## Determination of the biaxial strain in the (0001) plane at which Y2Sc2InN5 (R3m) attains a given minimum direct gap

The question to be answered is at which biaxial strain in the (0001) plane the minimum direct gap of Y2Sc2InN5 (R3m) reaches 1.21 eV, within 0.01 eV. It is answered by calculations with PBEsol in VASP. The settings at which a calculation may be performed are restricted to 0, +0.5, +1 and +1.5 %.

First, the calculation is carried out at +1.5 %. The result is 1.24 eV. The first run is made at an extreme setting and yields a value that is too high. The remaining settings all lie on one side of it, so +1 % is chosen next. The result is 1.21 eV. This is within the tolerance, and the search is ended.